Calculations at the PBEsol level with FLEUR were used to find the pressure for which the minimum direct gap of LaClO (P4/nmm) equals 3.82 eV to within 0.01 eV. The search is limited to the values 0, 1.5, 3 and 4.5 GPa, at which calculations can be performed.

The first calculation, performed at 1.5 GPa, yielded 3.87 eV. The first result is above the target, so a second point at 0 GPa was calculated to find the direction of change. A value of 3.92 eV was obtained. A straight line through the last two runs reaches the target at about 3.0 GPa. The nearest available setting, 3 GPa, gave 3.82 eV. The target of 3.82 eV is thus met within the tolerance, and the search was concluded after three runs.